Which of these 10 crystals that contain molybdenum has a formation energy of −0.3357 eV/atom, give or take 0.0300 eV/atom? One candidate at a time, rev-vdW-DF2 calculations in VASP answer that.

From earlier calculations, the volume per atom of each candidate is already known:

| candidate | volume per atom (Å³) |
|---|---|
| Mo4TeSe4S3 (Pm) | 20.00 |
| Ta4MoN4Cl4 (P3m1) | 16.73 |
| Mo4Te7S (Pm) | 24.49 |
| TaMoTe4 (Pm) | 25.78 |
| V2WMoS8 (P-6m2) | 17.48 |
| TaNb2MoSe8 (Pmm2) | 21.66 |
| PdMoSe4 (P2/m) | 20.86 |
| MoO3 (Pnma) | 12.77 |
| WMo3Te8 (Pmm2) | 25.39 |
| TaMoSe4 (Pm) | 21.02 |

Earlier results for crystals that contain molybdenum show that those with a larger volume per atom mostly have a higher formation energy, which helps guide the choice.

First up is TaNb2MoSe8, which gives −0.7978 eV/atom. To bring the value up, WMo3Te8 is next, as its volume per atom is larger (25.39 Å³). The result is −0.2057 eV/atom. Drawing a straight line through the last two points, the target sits near a volume per atom of 24.57 Å³. The closest remaining candidate is Mo4Te7S at 24.49 Å³, which gives −0.3348 eV/atom. Close enough: this is the crystal that was wanted.